Among 10 crystals of three elements, one is to be found whose Debye temperature equals 573.84 K within a tolerance of 20.00 K. The candidates are calculated one after another, with LAK in VASP 6.6.1. For each candidate, the volume per atom has been calculated previously. These values are collected in the table.

```
candidate         structure  volume per atom (Å³)
Li4I3Br               Pm-3m                  26.8
SrZrO3     cubic perovskite                  14.6
YNbO4                  Cmmm                  13.5
Ca3SbAs                Pmm2                  37.1
LiSrH3     cubic perovskite                  11.1
Al3As2P               I-4m2                  22.6
Li4IBr3               Pm-3m                  23.1
SrTiO3     cubic perovskite                  12.3
SrHfO3     cubic perovskite                  14.1
Li2IBr               P4/mmm                  25.0
```

Earlier results for crystals of three elements show that those with a larger volume per atom mostly have a lower Debye temperature. This is used to guide the choice of the next candidate.

For Ca3SbAs, taken first, the Debye temperature comes out as 241.02 K. As the result is too low, Al3As2P is taken next, its volume per atom of 22.6 Å³ being smaller. The calculation gives 463.58 K. A straight line through the last two results puts the target at a volume per atom of about 15.4 Å³. Of the remaining candidates, SrZrO3 comes nearest (14.6 Å³), and it gives 581.16 K. This crystal is therefore the one sought, and the search is ended.